### The longitudinal speed of sound across crystals of space group P3m1 and the search for a chosen value

Among 11 crystals of space group P3m1, the search is for a crystal with a longitudinal speed of sound of 6.7 km/s, within 0.1 km/s, and the candidates are taken one by one and calculated with MACE-MPA-0 using MACE.

The mean atomic mass of each candidate is already known and is listed in the table below.

| candidate | mean atomic mass (u) |
|---|---|
| CoNi2Pd | 70.68 |
| MgZnO2 | 30.42 |
| InNi2AuSb | 110.19 |
| LiCrAsCl | 42.33 |
| InNi2AgSb | 92.37 |
| InAlSb2 | 96.33 |
| HfTaC | 123.82 |
| InNi2CuSb | 83.50 |
| ZrHfTiSe6 | 87.93 |
| GaAlSb2 | 85.06 |
| YScInN3 | 48.45 |

Among crystals of space group P3m1, a higher mean atomic mass has mostly gone together with a lower longitudinal speed of sound in earlier results, which provides a guide for the search. Starting with GaAlSb2, the calculation gives a longitudinal speed of sound of 4.2 km/s. This falls short of the target, and the search therefore turns to a crystal with a lower mean atomic mass, namely MgZnO2 (30.42 u). Its result is 6.7 km/s. With this result, the crystal in question is identified as the one that was sought, after two runs in total.